Calculations with PBEsol in VASP are performed on one candidate at a time to find which of 13 crystals of space group P4/nmm that contain copper has an elastic constant C33 of 240.43 GPa, within 9.00 GPa.

Values of the formation energy are available from earlier calculations for all candidates and are collected in the table below.

| candidate | formation energy (eV/atom) |
|---|---|
| BaCuSF | -2.11 |
| YCuAs2 | -0.87 |
| ZrCuSn2 | -0.40 |
| MgCuP | -0.45 |
| LaCuSb2 | -0.76 |
| NaCuSe | -0.59 |
| TiCuMo | -0.16 |
| ZrCuPb2 | -0.07 |
| NaCuS | -0.65 |
| TiCu | -0.14 |
| CuW | 0.35 |
| ZrAl2Cu | -0.34 |
| ScCuAs2 | -0.75 |

Earlier results indicate that, within crystals of space group P4/nmm that contain copper, the elastic constant C33 mostly rises with the formation energy: those with a higher formation energy have a higher elastic constant C33. The search was directed on this basis. The search is begun with TiCuMo, giving 306.28 GPa. The result lies above the target. Accordingly, NaCuSe, whose formation energy of -0.59 eV/atom is lower, is calculated next and gives 68.07 GPa. The last two results, joined by a straight line, indicate a formation energy of approximately -0.28 eV/atom. The candidate closest to this, ZrAl2Cu (-0.34 eV/atom), gives 162.38 GPa. No further crystal was identified. From the results obtained so far and the rule used to guide the search, the desired crystal is expected to have a formation energy between -0.34 eV/atom and -0.16 eV/atom, yet none of the remaining candidates falls in this interval. The closest value was found for TiCuMo, at 306.28 GPa.